Which of 9 crystals that contain iodine has a transverse speed of sound of 1.65 km/s, within 0.03 km/s? The transverse speed of sound is calculated one candidate at a time with PBEsol in Quantum ESPRESSO. Earlier calculations give the volume per atom for each candidate. These values are listed below.

```
candidate                 volume per atom (Å³)
K2IBrO6 (R3m)                             16.9
Li4IBr3 (Pm-3m)                           21.4
KNaI2 (P4/mmm)                            38.2
AgI (zinc blende)                         33.5
Ca2SbI (R-3m)                             33.3
CuI (wurtzite)                            26.1
Rb2IF (P4/mmm)                            39.5
KGeI3 (cubic perovskite)                  39.7
SrIF (P6_3/mmc)                           25.3
```

For crystals that contain iodine, a larger volume per atom mostly goes with a lower transverse speed of sound. The choice of candidate follows this.

First candidate: AgI. Result: 1.06 km/s. The result falls short of the target. We move to Li4IBr3, with a smaller volume per atom of 21.4 Å³, and get 2.13 km/s. The linear estimate for the volume per atom is about 26.8 Å³. CuI comes closest among the remaining candidates, at 26.1 Å³. Result: 1.65 km/s. This meets the target of 1.65 km/s. The search ends here.